The task is to find, among 13 crystals that contain zinc, a crystal whose shear modulus is 83 GPa, to within 3 GPa. Each candidate is calculated in turn with SevenNet-l3i5+D3(BJ) in SevenNet.

The table below lists the volume per atom of each candidate, taken from earlier calculations.

\begin{tabular}{lr}
\hline
candidate & volume per atom (Å³) \\
\hline
MgZnGe2O6 (Pmc2\_1) & 9.45 \\
TiZn2PbO6 (R3) & 11.41 \\
MgZnF4 (I4\_1md) & 11.53 \\
SrZn3O4 (R-3m) & 11.38 \\
ZnSnSe2 (R3m) & 26.80 \\
ZnI2O6 (P3) & 14.35 \\
ZnSn3O4 (Pmm2) & 17.38 \\
ZnSiO3 (Imm2) & 8.84 \\
Zn2Cd2TeSe2S (R3m) & 26.15 \\
MgZnHgTe3 (C222\_1) & 32.05 \\
ScZn3GaO6 (R3m) & 12.00 \\
Zn4CdTe5 (R3m) & 29.50 \\
Mg5Zn3TeSeS6 (Cm) & 22.75 \\
\hline
\end{tabular}

Since earlier results for crystals that contain zinc show that a larger volume per atom mostly goes with a lower shear modulus, we can use the volume per atom to guide the choice. For the first candidate, ZnI2O6, the shear modulus is 20 GPa. As the value falls short of the target, a crystal with a smaller volume per atom is chosen next. This is ZnSiO3, at 8.84 Å³, and the result is 82 GPa. This crystal therefore meets the target, and the search stops after two runs.